# Search over pressure for the mean nearest-neighbour distance of HfTiTa2Si4 (Pmmm)

At which pressure does HfTiTa2Si4 (Pmmm) have a mean nearest-neighbour distance of 2.5716 Å? Tolerance 0.0030 Å. Runs use PET-OMat-S in UPET 0.3.1. Settings are limited to 0, 5, 10, 15 and 20 GPa. Other values cannot be run.

Run 1, at 0 GPa, gives 2.6090 Å. The result is too high. From physics, pressure usually brings the atoms closer together. So the search goes to 5 GPa. It gives 2.5892 Å.

A line through the last two points hits the target near 9.4 GPa. Closest option is 10 GPa. Got 2.5720 Å. Close enough to 2.5716 Å. Search done after three runs.